This entry records the search for the strain along [0001] under uniaxial stress at which the density of YGa2 (P6/mmm) reaches 6.176 g/cm³, within 0.010 g/cm³. Each run is an r2SCAN calculation performed in VASP. Calculations are available only at the following settings: -3, -1.5, 0, +1.5 and +3 %.

A first calculation at 0 % returns 6.076 g/cm³.

So far the result is too low. It is known that stretching a crystal usually lowers its density. The search therefore moves to -3 %, which yields 6.214 g/cm³.

From the last two runs, a linear estimate puts the target at about -2.2 %. Of the settings available, -1.5 % lies closest, and there the result is 6.146 g/cm³.

No available setting meets the tolerance. The target of 6.176 g/cm³ lies between the results for the neighbouring settings -3 % and -1.5 %, but neither is close enough. The closer of the two is -1.5 %, with 6.146 g/cm³. Linear interpolation between the two results reaches the target at about -2.2 %.